**Finding the biaxial strain in the (0001) plane that gives AlBPN (P3m1) a target c-axis lattice thermal conductivity at 300 K**

For AlBPN (P3m1), the biaxial strain in the (0001) plane is sought at which the c-axis lattice thermal conductivity at 300 K comes to 120.75 W/(m K) (within 1.00 W/(m K)). Calculations with PBEsol in Quantum ESPRESSO 7.5 were used for this. Calculations can be carried out at 0, +0.8, +1.6 and +2.4 % only.

A first calculation was made at 0 %, giving 128.11 W/(m K). The first run was made at an extreme of the available settings, and its result was too high. Only settings on one side therefore remain, so +1.6 % was tried next. This gave 112.01 W/(m K).

A straight line through the last two runs reaches the target at about +0.73 %. The nearest available setting is +0.8 %, which gives 120.21 W/(m K). That lies within the tolerance, and no further runs were needed.